For Si3N4 (I-43d), a birefringence of -0.004 is wanted, within 0.001. The biaxial strain in the (001) plane that gives it is found from PBEsol calculations in VASP. Only the settings 0, +0.5, +1 and +1.5 % are available for runs.

The search is started at +1.5 %. The result is -0.012. Too low a value was returned by the first run. That run had been made at an extreme setting. For this reason the remaining candidates all lie on one side, and +0.5 % is taken next. The result is -0.004. The result is close enough to -0.004, and the search is complete.